For MgMoN2 (P6_3/mmc), the mean nearest-neighbour distance is to be brought to 2.1549 Å, within 0.0020 Å, by choosing the biaxial strain in the (0001) plane. Calculations with PBE in SIESTA 5.4.2 at different settings settle the question. Here the available settings are -2, -1, 0, +1 and +2 %, and results exist for no others.

The first run, at 0 %, gives 2.1440 Å.

The result up to now is too low. It is known that stretching a crystal usually moves its atoms apart, so the setting should be changed in that sense, and we therefore try +1 %, obtaining 2.1547 Å.

This is within the tolerance, so the search ends here after two runs.